To find the biaxial strain in the (010) plane that gives MnCo4W3P4 (Pm) a mean nearest-neighbour distance of 2.265 Å within 0.003 Å, I ran a series of PBEsol calculations with Quantum ESPRESSO 7.5. Only a fixed set of settings could be run, namely -1.6, -0.8, 0, +0.8 and +1.6 %.

At -0.8 %, the first calculation yielded 2.233 Å. It is known that stretching a crystal usually moves its atoms apart. Because the current value was too low, this pointed to 0 % as the next setting, and the run there gave 2.250 Å. A straight line through the last two runs reaches the target at about +0.71 %. The nearest available setting is +0.8 %, and it gave 2.266 Å. This is within the tolerance, so the search ended there after three runs.